Task: find the shear strain between [110] and [001] at which the phonon-limited hole mobility at 300 K of GaAs (zinc blende) reaches 460.46 cm²/(V s), within 10.00 cm²/(V s). Calculations use r2SCAN in VASP. For the mobility, the bands were fitted to HSE06 in VASP, and the electron–phonon couplings come from a GGA in Quantum ESPRESSO. Runs are possible at 0, +0.75, +1.5 and +2.25 % only.

At 0 %, the first calculation gives 415.40 cm²/(V s). Run one was made at an extreme setting and came out too low. That leaves settings on one side only. +1.5 % is next, with a result of 576.99 cm²/(V s). A straight line through the last two runs reaches the target at about +0.42 %. The nearest available setting is +0.75 %. It gives 463.37 cm²/(V s). The result is close enough to 460.46 cm²/(V s). The search ends here, after three runs.